For Ti2BrN (P-6m2), we look for the biaxial strain in the (0001) plane at which the density equals 5.94 g/cm³ within 0.02 g/cm³. Each run uses PET-OMat-S in UPET. Our calculations admit no settings other than -2, -1, 0, +1 and +2 %.

The search opens with a run at 0 %. It yields 5.75 g/cm³.

The value so far is too low. Since stretching a crystal usually lowers its density, the next run moves to -2 %, which gives 5.94 g/cm³.

The value falls within the tolerance, which concludes the search.